Using the chgnet package with CHGNet 0.3.0, we search for the pressure at which Li2Te (antifluorite) reaches a density of 3.66 g/cm³, within 0.03 g/cm³. Calculations are available only at the following settings: 0, 2, 4 and 6 GPa.

A first run at 6 GPa yields 4.01 g/cm³.

The value so far is too high. Since pressure raises the density, the next setting should lie on the side this indicates, so we try 2 GPa. It gives 3.65 g/cm³.

The search therefore ends after two runs, since the result is within the tolerance.